Screening crystals that contain zinc for a given band gap

Among 10 crystals that contain zinc, the search looks for a band gap of 1.24 eV, allowing 0.05 eV. Each candidate is calculated separately with rVV10 in VASP. The geometries had been relaxed with PBE before the present calculations.

The mean atomic mass of every candidate is already known and is listed below.

```
candidate  structure  mean atomic mass (u)
ZnGeN2           R3m                    42
MgZnO2          P3m1                    30
Zn2FePd       P4/mmm                    73
ZnCdGe2O4         Cm                    48
ZnSiO3          C2/m                    28
ZnCdO2          P3m1                    52
Zn2PdPt       P4/mmm                   108
ZnCuO2          P3m1                    40
Mg2ZnCdO4         Cm                    36
ZnGeO3          C2/m                    37
```

The choice of the next candidate follows a trend from earlier results for crystals that contain zinc: where the mean atomic mass is higher, the band gap is mostly smaller.

1. The search starts with ZnCdGe2O4, which gives 0.97 eV.
2. Too low. A crystal with a lower mean atomic mass is chosen, ZnGeN2 (42 u), and gives 0.00 eV.
3. With ZnGeN2, the value moved away from the target instead of toward it. The mean atomic mass is only a rough guide. The search proceeds. Since the value is below the target, the search moves to a lower mean atomic mass. ZnSiO3, at 28 u, yields 2.56 eV.
4. A straight line through the last two results puts the target at a mean atomic mass of about 35 u. Of the remaining candidates, Mg2ZnCdO4 comes nearest (36 u) and gives 1.25 eV.

The crystal meets the criterion, so no further candidate is needed. Total: four runs.